This section describes how I searched for the shear strain between [110] and [001] at which the mean nearest-neighbour distance of SrCl2 (fluorite) equals 3.0013 Å within 0.0010 Å, with calculations at the MACE-MPA-0+D3(BJ) level in MACE. Only 0, +0.75, +1.5 and +2.25 % can be used as settings.

The first run, at 0 %, gives 3.0122 Å. First run: an extreme setting, and the value is too high. There is nothing further out in that direction, so the search moves the other way. +1.5 % gives 2.9987 Å.

With the target between the values at 0 % and +1.5 %, I chose +0.75 %, which lies between these settings, and obtained 3.0055 Å. I could not find a setting within the tolerance. The target of 3.0013 Å falls between the results for the adjacent settings +0.75 % and +1.5 %. The nearest result is that of +1.5 %, 2.9987 Å. Linear interpolation between the two gives an estimate of about +1.21 % for the target.